Finding the biaxial strain in the (001) plane that gives Cu2AuSn3 (Cm) its target in-plane stress

This memo tracks a search: for Cu2AuSn3 (Cm), what biaxial strain in the (001) plane brings the in-plane stress to 1.88 GPa within 0.20 GPa? Each run uses r2SCAN+D3(BJ) in the unnamed code. We can run the calculations at -1.5, -0.75, +0.75 and +1.5 % and at no other settings.

At -0.75 %, the first result is -1.00 GPa. So far the result is too low. We know that more stretching needs more tensile stress, so that points to +0.75 % as the next setting. It gives 1.01 GPa. A linear estimate from the last two points puts the target near +1.40 %, so we run the closest setting, +1.5 %, and get 2.01 GPa. The search ends here, since this is within the tolerance. Total: three runs.